**Tuning the maximum zone-centre phonon frequency without LO shift of NbP (I4_1md) by biaxial strain in the (001) plane**

At which biaxial strain in the (001) plane does the maximum zone-centre phonon frequency without LO shift of NbP (I4_1md) come to 384.6 cm⁻¹, within 0.7 cm⁻¹? We answer this with PBE calculations in VASP 6.6.1. Runs are available at -3, -2, -1 and 0 % and at no other setting.

A first calculation at 0 % gives 380.2 cm⁻¹.

The opening run at the edge of the range returns a value below the target. That leaves settings on one side only, and −2 % comes next, with a result of 386.7 cm⁻¹.

The last two runs define a straight line that hits the target at about −1.4 %. We calculate at the nearest available setting, −1 %, which gives 384.4 cm⁻¹.

This is within the tolerance, so the search ends.